The aim was to find the pressure at which YAs (rock salt) has a lattice parameter a of 5.83 Å, to within 0.01 Å, using r2SCAN calculations in VASP. The available runs are restricted to 0, 1.5, 3 and 4.5 GPa, and intermediate settings were not computed.

Starting at 3 GPa, we obtain 5.76 Å. So far the result is too low. Because pressure usually shortens the lattice parameters, the search continued with 0 GPa and obtained 5.83 Å. With this the target of 5.83 Å is met within the tolerance, and the search is complete.